# Which of the crystals of two elements comes closest to the target maximum zone-centre phonon frequency without LO shift

The question for this part of the work was which of 15 crystals of two elements reaches a maximum zone-centre phonon frequency without LO shift of 261 cm⁻¹, within 10 cm⁻¹. We answered it with PBEsol calculations in the unnamed plane-wave code, one candidate after another.

The table below lists the mean nearest-neighbour distance of the candidates, taken from calculations carried out earlier.

```
candidate	structure	mean nearest-neighbour distance (Å)
Si3Sn2	R-3m	2.50
MgTe	P4_2/mnm	2.77
InSb	CsCl type	3.23
NaIn2	cubic Laves	3.24
WO3	P6/mmm	1.90
Cu2Ag	cubic Laves	2.55
Nb2W3	R-3m	2.74
Ti3Mo5	Im-3m	2.70
HfCu3	P6_3/mmc	2.59
Cu3Rh	Cmmm	2.56
AlNi	CsCl type	2.48
V3Ge	Pm-3n	2.42
YSn3	Cu3Au type	3.28
BaAl2	cubic Laves	3.14
Ag2F	CdI2 type	2.45
```

Earlier results for crystals of two elements show that those with a larger mean nearest-neighbour distance mostly have a lower maximum zone-centre phonon frequency without LO shift, and this was used to guide the choice of candidates.

Our starting point was Si3Sn2, for which the calculation gave 448 cm⁻¹.

Since the value lay above the target, the next candidate was MgTe, which has a larger mean nearest-neighbour distance of 2.77 Å, and its calculation returned 273 cm⁻¹.

That was higher than wanted, so the search continued with InSb, which has a larger mean nearest-neighbour distance at 3.23 Å. Its result was 85 cm⁻¹.

This is too low, so we turned next to a crystal with a smaller mean nearest-neighbour distance, namely BaAl2, whose mean nearest-neighbour distance is 3.14 Å. It gave 269 cm⁻¹.

This is the crystal that was sought, so the search ended here after four runs.